# A wanted mean nearest-neighbour distance and where to find it among crystals that contain calcium

In this example we search 16 crystals that contain calcium for a mean nearest-neighbour distance of 2.98 Å, allowing 0.04 Å, and we calculate the mean nearest-neighbour distance of one candidate at a time with LDA in SIESTA. For each candidate the mean atomic mass is already known, as the following table shows.

```
candidate   structure  mean atomic mass (u)
CaCN2        P6_3/mmc                 20.03
Sr2CaMoO6       Fm-3m                 40.73
CaSi             Cmcm                 34.08
CaMg2N2         P-3m1                 23.34
Ca2In2O5         Ima2                 43.31
BaCaScTaO6      F-43m                 49.93
CaSn2PbSe6     P4/mmm                 95.85
CaMg14Ta        P-6m2                 35.08
Ca4AsI5        I4/mmm                 86.97
CaF2         fluorite                 26.02
CaMgAsI          Pmm2                 66.55
CaMg2CdS4          Cm                 41.17
Ca3MgSe4         Imm2                 57.55
CaSnO2           Pmma                 47.70
Ca2YTaF12        C222                 36.12
SrCaPI           Pmm2                 71.39
```

Since earlier results for crystals that contain calcium mostly pair a higher mean atomic mass with a larger mean nearest-neighbour distance, we can use the mean atomic mass to steer the search among these candidates.

Beginning with CaMgAsI, we find a mean nearest-neighbour distance of 2.70 Å. As the last result is too low, we pick Ca4AsI5, whose mean atomic mass of 86.97 u is higher, and find 2.95 Å. That falls within the tolerance, so the search ends here with this crystal after two runs.